The aim here is to find the biaxial strain in the (10-10) plane that gives GaInO3 (R32) a volume per atom of 11.512 Å³, within 0.040 Å³. I ran the calculations with PET-OMAD-S in UPET 0.3.1. Runs can be done at -1.5, 0, +1.5 and +3 % and at no other setting.

My first run was at 0 %. It gave 11.212 Å³. The current value is too low. Stretching a crystal usually gives it more volume, so I chose +3 % as the next setting. It gave 11.601 Å³. The target is enclosed by the results at 0 % and +3 %, so the next run was at +1.5 %. That gave 11.404 Å³. This search ended without a match. +1.5 % and +3 % are next to each other among the available settings, and their results enclose 11.512 Å³, yet both fall outside the tolerance. I record +3 % as the closest, with 11.601 Å³. Interpolating linearly between them puts the target at about +2.3 %.